## The pressure that gives Ga3InO6 (Cm) a chosen minimum direct gap

The task is to find a pressure for Ga3InO6 (Cm). At that pressure, the minimum direct gap should be 1.992 eV, within 0.020 eV. Calculations with WC in SIESTA answer this. The settings at which a calculation may be performed are restricted to 0, 2.5, 5 and 7.5 GPa.

Start at 2.5 GPa. The result is 1.801 eV. The result falls short of the target. A second run is needed to find the direction. At 0 GPa the value is 1.686 eV. A linear estimate from the last two runs points to about 6.7 GPa. The run at 7.5 GPa is the nearest possible. Its value is 2.005 eV. The target is 1.992 eV, and this is within the tolerance. We stop here.